The question is which biaxial strain in the (10-10) plane brings the maximum zone-centre phonon frequency without LO shift of BaSi2 (CdI2 type) to 427 cm⁻¹, within 1 cm⁻¹. Each run uses PBEsol in the unnamed plane-wave code. The search is limited to runs at -1.5, -0.75, 0, +0.75 and +1.5 %.

Run one: 0 %, with 418 cm⁻¹.
This is below the target. To find the direction, a second run follows at +0.75 %, giving 414 cm⁻¹.
A straight line through the last two runs reaches the target at about −1.69 %. The nearest available setting, −1.5 %, gives 431 cm⁻¹.
On a straight line through the last two points, the target lies at about −0.97 %. A run at the nearest setting, −0.75 %, gives 425 cm⁻¹.
No setting meets the target of 427 cm⁻¹. It lies between the results of the neighbouring settings −1.5 % and −0.75 %, but neither is within tolerance. The closest is −0.75 %, at 425 cm⁻¹. A straight line between the two results reaches the target at about −1.00 %.